We asked at which thickness of a film with (100) faces the surface energy of Ti2SeS (Imm2) reaches 1.34 J/m², to within 0.01 J/m², and answered this with PBE calculations in the unnamed code. Runs could be performed only at 5, 6.7, 8.4 and 10 Å.

Starting at 6.7 Å, we obtain 1.31 J/m². This falls short of the target. A second run, at 10 Å, is needed to see which way the value moves, and it gives 1.36 J/m². Now the target is enclosed by the runs at 6.7 Å and 10 Å, and the next run is placed between them, at 8.4 Å. It gives 1.34 J/m². This is within the tolerance, so the search is complete.

To make the procedure easier to follow, the runs described above are listed here in the order they were made.

| thickness (Å) | surface energy (J/m²) |
|---|---|
| 6.7 | 1.31 |
| 10 | 1.36 |
| 8.4 | 1.34 |